Using r2SCAN in VASP 6.6.1, we search for the shear strain between [100] and [010] at which the minimum direct gap of MgZrTiO5 (Amm2) equals 3.630 eV within 0.001 eV. Calculations can be run at 0, +1.5, +3 and +4.5 % and at no other settings.

Run 1 at 0 % gives 3.632 eV. Since the first run, at an extreme setting, came out too high, settings on only one side are left. Next: +1.5 %, giving 3.630 eV. The result meets the target of 3.630 eV within tolerance, and the search is complete.